### Mean nearest-neighbour distance of TaNbAs2 (Imm2) as a function of biaxial strain in the (001) plane

Task: find the biaxial strain in the (001) plane at which TaNbAs2 (Imm2) has a mean nearest-neighbour distance of 2.5768 Å, give or take 0.0020 Å. Each run uses PBEsol in GPAW. Calculations can be run at -2.4, -1.2, 0, +1.2 and +2.4 %, and at no other setting.

A first calculation at 0 % gives 2.5991 Å.

The result so far is too high. Physics gives a guide here: stretching a crystal usually moves its atoms apart. Following it, we choose -2.4 % and obtain 2.5767 Å.

This meets the target of 2.5768 Å. We stop here.

Between the runs, interpolation gives about -2.39 % for exactly 2.5768 Å.